Finding the biaxial strain in its plane at which LaYGeI2 (single layer) has the wanted band gap

We want to find the biaxial strain in its plane at which the band gap of LaYGeI2 (single layer) comes to 0.472 eV, to within 0.010 eV, using r2SCAN calculations in VASP. The calculations can be done at -1.5, -0.75, 0, +0.75 and +1.5 % and at no other settings.

Our first calculation was done at 0 %. It gives 0.594 eV.

This is too high. A single run says nothing about which way the value moves, so we tried +0.75 % as well and got 0.648 eV.

Drawing a straight line through the last two results puts the target at roughly -1.69 %. The next run was therefore at -1.5 %, the nearest available setting, and gives 0.475 eV.

That result falls inside the tolerance, and the search ends after three runs.

The table below lists all runs described above, in the order in which they were made.

| strain (%) | band gap (eV) |
|---|---|
| 0 | 0.594 |
| 0.75 | 0.648 |
| -1.5 | 0.475 |